Picking a crystal by its formation energy among crystals that contain aluminium

So we have 9 crystals that contain aluminium to pick from. Target formation energy: -1.234 eV/atom, tolerance 0.080 eV/atom. Calculations are r2SCAN in VASP 6.6.1, one crystal at a time. The table below shows the mean nearest-neighbour distance for each candidate. We have these from earlier calculations.

```
candidate     structure  mean nearest-neighbour distance (Å)
AlGaO3           I4/mcm                               1.8784
Al2GaInTe3Se       Immm                               2.8415
BaNbAl2O6         I-42m                               2.0169
Sc4AlGaIn2N8       Fmm2                               2.1842
AlIn2SbP2         P-3m1                               2.7151
Al2Ga2InP5          R3m                               2.3777
AlGa3Au2          Pn-3m                               2.6203
AlIn7As8           Pmm2                               2.5945
AlBiO3               Cm                               1.9115
```

Here is a useful trend. Among crystals that contain aluminium, when the mean nearest-neighbour distance is larger, the formation energy is mostly higher too. Earlier results show this. We follow it.

1. Start with AlBiO3. It comes out at -2.316 eV/atom.
2. That's below the target. We go for a larger mean nearest-neighbour distance: Al2Ga2InP5, with 2.3777 Å. Result: -0.556 eV/atom.
3. Put a straight line through the last two results. It puts the target at a mean nearest-neighbour distance of about 2.1981 Å. Of those left, Sc4AlGaIn2N8 comes closest, at 2.1842 Å. It gives -1.210 eV/atom.

Good. This is the crystal we wanted.